Screening of crystals of space group R-3 that contain oxygen for a given minimum direct gap

Task: find which of 9 crystals of space group R-3 that contain oxygen has a minimum direct gap of 3.579 eV, within 0.100 eV. The minimum direct gap is calculated for one candidate at a time with PBEsol in GPAW 26.7.0. The geometries were taken from a previous relaxation with PBE.

The mean atomic mass is already known for all candidates and is listed as follows.

```
candidate  mean atomic mass (u)
ZrCdB2O6                  32.12
MgGeO3                    28.99
ZrZnB2O6                  27.42
ZrHgB2O6                  40.94
Tl6TeO6                  111.53
TiMnO3                    30.16
CaSnB2O6                  27.64
MgZrB2O6                  23.31
SnPbB2O6                  44.35
```

The choice of candidates follows a trend seen earlier for crystals of space group R-3 that contain oxygen. Where the mean atomic mass is higher, the minimum direct gap is mostly smaller. MgGeO3 is calculated first and gives 3.735 eV. Since the result is above target, ZrCdB2O6 is chosen for its higher mean atomic mass of 32.12 u. It gives 4.213 eV. Contrary to the guiding rule, ZrCdB2O6 is further from the target. Other factors besides mean atomic mass are involved, and the search goes on. Since the result is above target, SnPbB2O6 is chosen for its higher mean atomic mass of 44.35 u. It gives 3.630 eV. The search ends here with this crystal. Total: three runs.